The aim is to find, among 10 crystals of space group Cmc2_1, one with a minimum direct gap of 1.652 eV to within 0.200 eV. Candidates are calculated one after another using r2SCAN in the unnamed plane-wave code.

Known from earlier calculations, the mean nearest-neighbour distance of the candidates is as follows.

```
candidate  mean nearest-neighbour distance (Å)
Si2N2O                                  1.6631
La2Ti2O7                                1.9750
Ag2SnTe3                                2.7676
Ga3SbN2                                 2.0983
TaAlO4                                  1.8332
Mg2PN3                                  1.7799
LaTaSe4                                 2.5910
Ag2SiTe3                                2.5960
Ag2GeTe3                                2.6523
InB2N3                                  1.6659
```

Guided by earlier results for crystals of space group Cmc2_1, in which a larger mean nearest-neighbour distance mostly came with a smaller minimum direct gap, the search picks its candidates accordingly.

1. The first candidate is Si2N2O, with a calculated minimum direct gap of 5.611 eV.
2. Too high a result leads to LaTaSe4, a candidate with a larger mean nearest-neighbour distance (2.5910 Å). The calculation gives 0.296 eV.
3. The value is below the target. Moving to a smaller mean nearest-neighbour distance, the search turns to La2Ti2O7 (1.9750 Å), which gives 3.423 eV.
4. Since the result exceeds the target, the next candidate is Ga3SbN2, with a larger mean nearest-neighbour distance of 2.0983 Å. Its result is 1.530 eV.

That crystal meets the target of 1.652 eV, and the search stops here.